Sought: the biaxial strain in the (0001) plane that brings the density of CdSe (wurtzite) to 5.625 g/cm³, within 0.009 g/cm³. Each run uses PBE+D3(BJ) in CP2K 2026.2. The available settings are -3, -2, -1 and 0 %. No other setting can be run.

The first run, at 0 %, gives 5.499 g/cm³. It is known that stretching a crystal usually lowers its density. Because the current value is too low, the next run used -1 % and obtained 5.559 g/cm³. Drawing a straight line through the last two results puts the target near -2.1 %. The run at -2 %, the nearest setting, gives 5.622 g/cm³. Since the result is within the tolerance, the search ends.